The question is this. At which biaxial strain in the (001) plane does the density of Li2GaRh (F-43m) reach 5.95 g/cm³, within 0.01 g/cm³? Calculations with PBEsol in GPAW 26.7.0 will answer it. Runs are possible at -2.4, -1.2, 0, +1.2 and +2.4 %, and at no other setting.

We begin at 0 %. The result is 5.90 g/cm³. So far the result is too low. It is known that stretching a crystal usually lowers its density. The search therefore moves to −1.2 %. The value there is 5.95 g/cm³. That value falls within the tolerance, and the search stops here.